### Search over thickness of a film with (11-20) faces for the target work function of NbN (WC type)

At which thickness of a film with (11-20) faces does the work function of NbN (WC type) reach 3.999 eV, within 0.010 eV? We answer this with PBE calculations in CP2K 2026.2. The search is limited to the settings 4.4, 5.9, 7.3 and 8.8 Å.

We start at 8.8 Å and obtain 4.046 eV. Because the first run already sits at an extreme setting and its value is too high, the search can only move in one direction. The next run takes 5.9 Å and yields 3.994 eV. With the result inside the tolerance around the target of 3.999 eV, the search finishes after two runs.